This search looks among 12 crystals that contain germanium for a band gap of 1.7 eV, within 0.2 eV, calculating one candidate at a time with mBJ in VASP 6.6.1. Structures used here come from an earlier relaxation with r2SCAN. Each candidate's mean atomic mass is known beforehand and shown in the table below.

| candidate | structure | mean atomic mass (u) |
|---|---|---|
| Ge4Sn4Te7Se | Cm | 109 |
| Zr3SiGe2N8 | Pm | 40 |
| ZnGeAsP | P-4 | 61 |
| Al2Ge2O7 | C2/c | 28 |
| ZrTi2Ge3O9 | P4/mmm | 37 |
| Si2GeC5 | Cm | 24 |
| ZnGeN2 | Pna2_1 | 42 |
| Si2Ge3SnN8 | Pm | 36 |
| Si3GeC2 | Cc | 30 |
| Ti4NiPt3Ge4 | R3m | 94 |
| SiGe | Pmm2 | 50 |
| Si2GeO6 | C222 | 25 |

In earlier results for crystals that contain germanium, crystals with a higher mean atomic mass mostly show a smaller band gap, and the candidates are chosen accordingly.

1. The search begins with Ge4Sn4Te7Se, which gives 0.5 eV.
2. Since the result is too low, Ti4NiPt3Ge4 is chosen for its lower mean atomic mass (94 u). It gives 0.9 eV.
3. Using a straight line through the last two results, the target mean atomic mass is about 64 u. Among the remaining candidates ZnGeAsP is closest, at 61 u, and yields 1.6 eV.

The search is complete, since this crystal's result is within the tolerance.